## Looking through crystals that contain germanium for a target effective electron mass

Among 9 crystals that contain germanium, one with an effective electron mass of 0.56 mₑ, within 0.01 mₑ, is wanted. The calculations are done with vdW-DF-cx in SIESTA 5.4.2, candidate by candidate. The crystal structures were relaxed beforehand with PBEsol, a different method from the one used for these calculations.

Earlier calculations give the minimum direct gap for every candidate, as shown in the following table.

\begin{tabular}{lr}
\hline
candidate & minimum direct gap (eV) \\
\hline
HfGeO4 (Cmmm) & 1.52 \\
SiGeSn2O8 (I-4) & 1.48 \\
TiGe2SnO6 (P4/mmm) & 1.92 \\
Si3Ge3N8 (R3) & 3.11 \\
Ge2SnO6 (C2) & 2.77 \\
MgGeN2 (Pna2\_1) & 2.86 \\
SiGeO4 (C2/m) & 2.78 \\
Zn2GeSnO6 (R3) & 1.43 \\
Li4GeO4 (Cmcm) & 4.27 \\
\hline
\end{tabular}

The choice of candidate is guided by earlier results for crystals that contain germanium, in which a larger minimum direct gap mostly came with a larger effective electron mass.

First, we calculate MgGeN2. The result is 0.24 mₑ. Since the result is below the target, we look for a larger minimum direct gap. Li4GeO4, at 4.27 eV, gives 0.56 mₑ. After two runs, we have found a match: Li4GeO4, with 0.56 mₑ.